Target: density of Ge5C7 (P3m1) equal to 5.29 g/cm³ within 0.01 g/cm³, varying pressure. Method rVV10, code unnamed. There are no runs outside 0, 1, 2 and 4 GPa, so intermediate settings cannot be checked.

A first run at 0 GPa yields 5.19 g/cm³. Current result: too low. Pressure raises the density, so the correction points one way, and 2 GPa is the next run. It gives 5.29 g/cm³. That is within the tolerance of the target, so the search stops here after two runs.